Finding the pressure that gives ZrOs2 (P6_3/mmc) its target lattice parameter a

This memo tracks a search: for ZrOs2 (P6_3/mmc), what pressure brings the lattice parameter a to 5.2147 Å within 0.0010 Å? Each run uses PBE in VASP 6.6.1. The settings available for runs are 0, 1.5, 3 and 4.5 GPa, and only those.

First up is 0 GPa, giving 5.2240 Å.

So far the result is too high. We know that pressure usually shortens the lattice parameters, so that points to 3 GPa as the next setting. It gives 5.2059 Å.

A straight line through the last two runs reaches the target at about 1.5 GPa. The nearest available setting is 1.5 GPa, which gives 5.2149 Å.

That is inside the tolerance, so the search stops here after three runs.